**Selection of a crystal from crystals of space group P-6m2 that contain antimony by its density of states near the Fermi level**

The search is for a crystal among 8 crystals of space group P-6m2 that contain antimony whose density of states near the Fermi level is 0.45 states/eV per atom within 0.01 states/eV per atom. Calculations with vdW-DF-cx in SIESTA are done for one candidate at a time.

Values of volume per atom known from earlier calculations are listed below for each candidate:

| candidate | volume per atom (Å³) |
|---|---|
| InCo2Sb | 16.96 |
| Cu2SnSb | 19.33 |
| Cu2AgSb | 17.94 |
| InCu2Sb | 18.77 |
| InAu2Sb | 22.88 |
| BSbN2 | 12.29 |
| InNi2Sb | 17.00 |
| Sc2AlSb3 | 25.05 |

Earlier results for crystals of space group P-6m2 that contain antimony indicate that those with a larger volume per atom mostly have a lower density of states near the Fermi level, and the choice was guided by this.

Starting with InCu2Sb, a value of 0.31 states/eV per atom is found. As the result is below the target, InCo2Sb was chosen next for its smaller volume per atom (16.96 Å³). This gives 0.89 states/eV per atom. Taking the last two results as a straight line, the target corresponds to a volume per atom of roughly 18.33 Å³. Cu2AgSb (17.94 Å³) is the nearest remaining candidate, and 0.45 states/eV per atom is obtained for it. The search therefore stops here, since this is the crystal that was sought.